### Searching crystals that contain europium for a wanted density

This entry searches 8 crystals that contain europium for one with a density of 3.20 g/cm³, allowing 0.10 g/cm³. I calculate candidates in turn with PBE, using VASP.

The mean atomic mass of each candidate is already known and is listed below.

| candidate | mean atomic mass (u) |
|---|---|
| EuZnAlP2 (P3m1) | 61.25 |
| EuIr2Ge2 (I4/mmm) | 136.33 |
| EuAgAs (P6_3/mmc) | 111.58 |
| EuPd2As2 (P4/mmm) | 102.93 |
| EuBi2IO4 (P4/mmm) | 95.10 |
| EuCdTeS (R3m) | 106.01 |
| RbEuCl3 (cubic perovskite) | 68.76 |
| EuGeN2 (P3m1) | 63.15 |

Earlier results for crystals that contain europium show that those with a higher mean atomic mass mostly have a higher density. This guides the choice of the next candidate.

First candidate: EuCdTeS, with a density of 6.31 g/cm³.

Above target. The next choice is RbEuCl3, with a lower mean atomic mass of 68.76 u, giving 3.19 g/cm³.

This is the crystal that was looked for, so the search ends here.